## Which of the crystals of space group Pmn2_1 that contain germanium has the wanted mean nearest-neighbour distance

Here the candidates are 14 crystals of space group Pmn2_1 that contain germanium, and the target is a mean nearest-neighbour distance of 2.47 Å within 0.01 Å. We compute it with SevenNet-0 in SevenNet for one crystal at a time.

The following table gives the known mean atomic mass of each candidate.

| candidate | mean atomic mass (u) |
|---|---|
| Ti2Pt2SiGe | 97.77 |
| CoNiGe2 | 65.72 |
| NiPdGe2 | 77.59 |
| Pt2SiGe | 122.72 |
| Ni2SiGe | 54.53 |
| CoCuGe2 | 66.93 |
| Pd4SiGe | 87.73 |
| ZrNiGe2 | 73.79 |
| TiCoSiGe | 51.88 |
| HfNiGe2 | 95.61 |
| Ti2Pd2SiGe | 68.21 |
| CoRuSiGe | 65.18 |
| PtIrSiGe | 122.00 |
| Pd2SiGe | 78.39 |

Among crystals of space group Pmn2_1 that contain germanium, a higher mean atomic mass has so far mostly gone with a larger mean nearest-neighbour distance. This guides the choice of the next candidate.

1. The first calculation, for NiPdGe2, gives 2.45 Å.
2. With the value too low, the next choice is Pd4SiGe, which has a higher mean atomic mass of 87.73 u and gives 2.47 Å.

That makes it the crystal we set out to find.